Among 14 zinc-doped crystals that contain oxygen, we look for a crystal whose substitution energy equals 1.024 eV within 0.200 eV. Each candidate is calculated in turn with SevenNet-0 in SevenNet 0.13.0.

The following table gives the change in volume per atom of each candidate as obtained in earlier calculations.

```
candidate  crystal structure                      defect  change in volume (%)
Al2O3                    R3m  Zn-doped, cell of 35 atoms                 1.807
ScAlIn2O6                 R3  Zn-doped, cell of 40 atoms                 2.023
SrLaGaO4                I4mm  Zn-doped, cell of 35 atoms                 1.064
TaNbAl2O8                 Cm  Zn-doped, cell of 36 atoms                 2.397
MgO                rock salt  Zn-doped, cell of 32 atoms                 0.442
InCu3O2                 R-3m  Zn-doped, cell of 24 atoms                -2.339
ScAlO3                   R32  Zn-doped, cell of 40 atoms                 1.960
AlInO3                   R3c  Zn-doped, cell of 40 atoms                -0.756
AlGaCu2O4              P-3m1  Zn-doped, cell of 32 atoms                 0.400
InCuO2                  R-3m  Zn-doped, cell of 28 atoms                -2.268
ScGa2InO6                 R3  Zn-doped, cell of 40 atoms                -0.319
AlAgO2                  R-3m  Zn-doped, cell of 28 atoms                 1.556
Al2GaInO6                 R3  Zn-doped, cell of 40 atoms                 1.124
TaAlO4                  Cmmm  Zn-doped, cell of 24 atoms                 3.291
```

Among zinc-doped crystals that contain oxygen, a larger change in volume per atom mostly goes with a higher substitution energy in earlier results. We use this trend to choose the next candidate. The search begins with Zn-doped ScAlIn2O6, which yields 4.946 eV. This is too high, so we turn to a crystal with a smaller change in volume per atom: Zn-doped AlInO3, with -0.756 %, gives 1.223 eV. This crystal meets the requirement, and no further candidates need checking.